Which of 8 crystals that contain caesium has an effective electron mass of 0.210 mₑ, within 0.010 mₑ? To find out, the effective electron mass is calculated with PBE in GPAW, one candidate at a time. These calculations start from structures that had already been relaxed with PBEsol. Each candidate's minimum direct gap has been calculated before. The values are as follows.

```
candidate,minimum direct gap (eV)
CsSnF3 (cubic perovskite),1.4
Cs2NaInCl6 (Fm-3m),3.2
CsNaPb2I6 (P4/mmm),1.2
Cs2Sn2Br3Cl3 (P4mm),0.8
Cs6ZnSnS6 (Cm),2.0
Cs2CdPbCl6 (P4/mmm),2.4
CsNaPb2Br6 (P4/mmm),1.5
Cs2Pb2I3Br3 (Cmmm),1.3
```

Among crystals that contain caesium, a larger minimum direct gap has mostly gone with a larger effective electron mass in earlier results, and the search uses this to pick candidates.

We begin with Cs2CdPbCl6. Its effective electron mass comes out as 0.379 mₑ. Since the result is too high, the search turns to Cs2Pb2I3Br3, whose minimum direct gap is smaller at 1.3 eV. Its result is 0.164 mₑ. A straight-line estimate from the last two runs calls for a minimum direct gap of around 1.5 eV. Next comes CsNaPb2Br6, the nearest remaining candidate at 1.5 eV, which gives 0.213 mₑ. The answer is CsNaPb2Br6: its value of 0.213 mₑ meets the target, found after three runs.